The question is which of 12 crystals that contain titanium reaches a band gap of 2.52 eV to within 0.10 eV. Candidates are calculated one after another with revPBE in ABINIT. Structural relaxation preceded these calculations and was done with PBE. The candidates with their known mean atomic mass are as follows.

```
candidate   structure  mean atomic mass (u)
MgTiO3            R-3                 24.03
SrTi2PbO6       Fm-3m                 48.65
TiVW             Imma                 94.22
Ba2TiPbO6        P4mm                 62.57
SrTi2SnO6       Fm-3m                 39.81
BaSrHfTiO6      F-43m                 54.73
TiW         CsCl type                115.85
HfTi3CN3          R3m                 47.02
HfTiPb2O6         R3m                 73.68
HfTi2GeO8          Cm                 39.57
Ti2GeO6          C222                 29.37
TiW              Cmmm                115.85
```

The choice is guided by earlier results for crystals that contain titanium: in most of them, a higher mean atomic mass is accompanied by a smaller band gap.

The first candidate is HfTi3CN3, and its band gap comes out at 0.00 eV. Below target. Next: MgTiO3, lower mean atomic mass (24.03 u). Result: 3.63 eV. On a linear estimate the target corresponds to a mean atomic mass of about 31.06 u. Among those left, Ti2GeO6 lies closest with 29.37 u. Its result is 3.73 eV. The result for Ti2GeO6 moved away from the target, contrary to the working rule, so the mean atomic mass is not all that counts. The search continues. Since the value lies above the target, SrTi2SnO6 is chosen for its higher mean atomic mass of 39.81 u. Its result is 1.57 eV. Estimate (straight line through the last two results): mean atomic mass about 35.22 u. Nearest remaining: HfTi2GeO8 (39.57 u). Result: 2.47 eV. This is the crystal that was sought, and the search ends.